In this part we want to find the strain along [001] under uniaxial stress at which the mean nearest-neighbour distance of Fe2MoB4 (Immm) reaches 1.9451 Å, within 0.0002 Å. To answer this we ran calculations with MACE-MPA-0 in MACE 0.3.16. Only the settings -1.5, -0.75, 0, +0.75 and +1.5 % were possible for the runs.

The first run, at 0 %, gives 1.9431 Å. Our current value is too low. From physics we expect that stretching a crystal usually moves its atoms apart. Following that, we chose +0.75 %, and it gave 1.9445 Å.

We moved in the right direction, just not far enough. Going on to +1.5 % gives 1.9454 Å. So the search ends without a match. The results for the neighbouring settings +0.75 % and +1.5 % bracket 1.9451 Å, but both are outside the tolerance. We report +1.5 %, which is closest with 1.9454 Å. A straight-line estimate between the two gives about +1.25 %.